## KTaS3 (R3m): pressure required for a specified lattice parameter c

Target: a lattice parameter c of 8.437 Å for KTaS3 (R3m), within 0.020 Å. Setting varied: pressure. Each run is calculated with r2SCAN in VASP 6.6.1. Only the settings 0, 2, 4, 6 and 8 GPa are supported for runs.

The search starts at 0 GPa, where the result is 8.599 Å. 2 GPa is chosen next because the value is too high and pressure usually shortens the lattice parameters. The calculation returns 8.474 Å. Not far enough yet, so the search continues in the same direction to 6 GPa, which gives 8.300 Å. Since the runs at 2 GPa and 6 GPa bracket the target, the next run is placed at 4 GPa. The result is 8.378 Å. Between 2 GPa and 4 GPa the result passes the target of 8.437 Å, but both values stay outside the tolerance and no further setting is available. The best result is 8.474 Å, at 2 GPa. A straight line through the two results reaches the target at about 2.8 GPa.